### A chosen band gap sought among crystals that contain silicon

Among 11 crystals that contain silicon, one with a band gap of 4.295 eV within 0.300 eV is sought. HSEsol calculations in VASP 6.6.1, one candidate at a time. The structures used had been relaxed with r2SCAN.

Already known mean atomic mass per candidate:

```
candidate      structure  mean atomic mass (u)
NiSi                Pnma                  43.4
LiSiBO4              I-4                  15.7
HfIn4Si2GeO14         Cm                  45.0
SiSbAsO7            P6_3                  33.7
Si2GeO6               C2                  25.0
Si2Ge5Sn            P3m1                  67.3
MnCu2SiS4         Pmn2_1                  42.3
Si11Sn5               Pm                  56.4
SiGe3              P-6m2                  61.5
SiGe5Sn2            P3m1                  78.6
PdRuSi2             P2_1                  65.9
```

For crystals that contain silicon, earlier results link a higher mean atomic mass mostly to a smaller band gap. The choice of candidates follows this.

The first candidate, Si2Ge5Sn, gives 0.000 eV.

Below the target, so a lower mean atomic mass is tried next. MnCu2SiS4, at 42.3 u, gives 2.372 eV.

Linear estimate: mean atomic mass of about 22.0 u. Closest remaining candidate Si2GeO6 (25.0 u) gives 6.714 eV.

By a straight line through the last two results, the target lies near a mean atomic mass of 34.6 u. SiSbAsO7, at 33.7 u, comes nearest and gives 4.139 eV.

This crystal is the one looked for, and the search ends here.